The question here is which pressure brings the volume per atom of Si7Sn3C2 (P3m1) to 20.260 Å³ within 0.090 Å³, and we address it with PET-OMAD-S in UPET. Because the runs could be performed only at 0, 2, 4, 6 and 8 GPa, the search for the wanted value is restricted to these settings.

The first run, at 0 GPa, gives 20.832 Å³. The value so far was too high. Because pressure lowers the volume per atom, the next run used 2 GPa, which gave 20.293 Å³. This lies within the tolerance, so the search ends here.